Question: at which pressure does the volume per atom of Ti3Cu5IrW (Amm2) reach 13.49 Å³, within 0.03 Å³? Calculations with r2SCAN in VASP answer it. The only available settings are 0, 2, 4, 6 and 8 GPa.

The search starts at 0 GPa, which gives 13.72 Å³. The value so far is too high. Since pressure lowers the volume per atom, the next run uses 2 GPa, which gives 13.58 Å³. A straight line through the two latest runs hits the target at about 3.3 GPa. At 4 GPa, the nearest available setting, the result is 13.44 Å³. Between the neighbouring settings 2 GPa and 4 GPa the result crosses the target 13.49 Å³, yet both miss the tolerance. 4 GPa is the closest, at 13.44 Å³, and a straight line between the two results meets the target at roughly 3.3 GPa.